Problem: at which pressure does the change in volume per atom of Zr3WMo2N6 (P3m1) reach −6.3 %, to within 0.2 %? This is answered by calculations with PBE in VASP. We may carry out runs at 5, 10, 15 and 20 GPa and at no intermediate or additional settings.

We start at 10 GPa and obtain −3.3 %. The value is above the target. With a single run the direction is unknown, so we try 15 GPa, which gives −4.8 %. A straight line through the last two runs reaches the target at about 20.0 GPa. The nearest available setting is 20 GPa, which gives −6.2 %. That is close enough to the target, so we stop here.